**Finding a target density for GeO2 (P3_121) by varying the share of O replaced by Se**

Here we search for the share of O replaced by Se that gives GeO2 (P3_121) a density of 4.35 g/cm³, with a tolerance of 0.05 g/cm³, by running r2SCAN calculations in the unnamed plane-wave code. Runs are available at 0, 66.7, 83.3 and 100 % and at no other settings.

To begin, we try 83.3 %. The result is 4.54 g/cm³.

Since the value is too high and one run gives no direction, we probe at 0 %. This gives 4.26 g/cm³.

With the target between the runs at 0 % and 83.3 %, the natural next step is 66.7 %. There we obtain 4.49 g/cm³.

The search ends without a match. The settings 0 % and 66.7 % sit next to each other, and the target of 4.35 g/cm³ falls between their results, yet both miss the tolerance. Of the two, 0 % comes closest with 4.26 g/cm³. If we draw a straight line between the two results, it meets the target at roughly 26 %.